A target maximum instantaneous d-shell moment among crystals of three elements

Among 11 crystals of three elements, which one has a maximum instantaneous d-shell moment of 2.7 μB? The tolerance is 0.1 μB. Candidates are calculated one after another with PBEsol+DMFT in w2dynamics. Before these calculations, all structures had been relaxed with r2SCAN. DMFT describes the paramagnet at 600 K. The candidates and their maximum lasting d-shell moments, known from earlier calculations, are shown in the table below.

| candidate | max. lasting moment of a d shell (μB) |
|---|---|
| Cr4BC (I422) | 0.22 |
| MgNi2Te3 (P6_322) | 0.23 |
| Hf2TiC3 (I4/mmm) | 0.04 |
| Zr2VC3 (P-3m1) | 0.19 |
| ZrNbC2 (P-3m1) | 0.08 |
| Pd4SiGe (P4/mmm) | 0.02 |
| Fe2CoSi (F-43m) | 2.43 |
| Hf2TiN3 (P2_1/m) | 0.14 |
| BaMoO3 (cubic perovskite) | 0.62 |
| LiNbS2 (P6_3/mmc) | 0.02 |
| LaCuO3 (R-3c) | 0.10 |

Earlier results indicate a rule for crystals of three elements. Those with a larger maximum lasting d-shell moment mostly show a larger maximum instantaneous d-shell moment. The search relies on this rule.

Candidate one is ZrNbC2. Its calculated maximum instantaneous d-shell moment is 1.7 μB. The result falls short of the target. So we choose BaMoO3, whose maximum lasting d-shell moment is larger at 0.62 μB. Its result is 1.8 μB. The value is below the target. The next candidate needs a larger maximum lasting d-shell moment. Fe2CoSi has 2.43 μB and gives 2.7 μB. This crystal meets the requirement. The search ends after three runs.